At which share of In replaced by Ga does the mean nearest-neighbour distance of AlIn3O6 (R3) come to 1.919 Å, within 0.004 Å? This is determined here with AM05 calculations carried out in SIESTA. It should be kept in mind that the runs are restricted to the settings 0, 33.3, 66.7 and 100 %.

Starting at 66.7 %, the calculation returns 1.947 Å. With the value above the target and only one run available, it is not clear in which direction to proceed, so the setting is tried at 100 % as well. This gives 1.916 Å. With this result the target of 1.919 Å is met within the tolerance, and the search ends. If the results are interpolated, the setting for exactly 1.919 Å comes out at roughly 96.8 %.